Which shear strain between [1-100] and [11-20] gives TiAs (P6_3/mmc) a mean nearest-neighbour distance of 2.5268 Å, within 0.0006 Å? This is found by calculation, with PBEsol in VASP. Runs are possible only at 0, +1.5, +3 and +4.5 %.

The search begins at 0 %, which gives 2.5350 Å. Since the first run sat at the edge of the available settings and its value was too high, the remaining settings all lie on one side. Of these, +3 % is tried next and gives 2.5265 Å. The result is within the tolerance. The search is complete after two runs.